Picking a candidate from crystals that contain gallium by minimum direct gap

This memo tracks a search through 13 crystals that contain gallium for a minimum direct gap of 2.7 eV, within 0.1 eV. Each candidate is run separately with r2SCAN in VASP 6.6.1. We did not relax the structures in this step. That had already been done with PBEsol.

Each candidate's mean atomic mass is known beforehand and is listed here.

```
candidate           mean atomic mass (u)
Ga2InP3 (C222_1)                      58
Y2ScGaN4 (R-3m)                       44
GaAlAs2 (Pm)                          62
Ga3In2As3P2 (Imm2)                    73
Ga2B2PN3 (Amm2)                       29
MgAlGa3CdSe8 (R3m)                    72
ScAlGaInN4 (Imma)                     39
Sc4Ga3N7 (Cm)                         35
AlGaSe3 (R-3)                         67
GaIn3P4 (Cm)                          67
Ga5As4P (R3m)                         68
GaInCu2O4 (P2/m)                      47
Al7GaN8 (Cm)                          23
```

Earlier work on crystals that contain gallium gives a useful rule of thumb: higher mean atomic mass, mostly smaller minimum direct gap. That is what steers the next pick.

First up is GaAlAs2, with a minimum direct gap of 1.4 eV. Since the value is too low, we try ScAlGaInN4, which has a lower mean atomic mass of 39 u. Result: 2.7 eV. The search is done, since this crystal is the match. Total: two runs.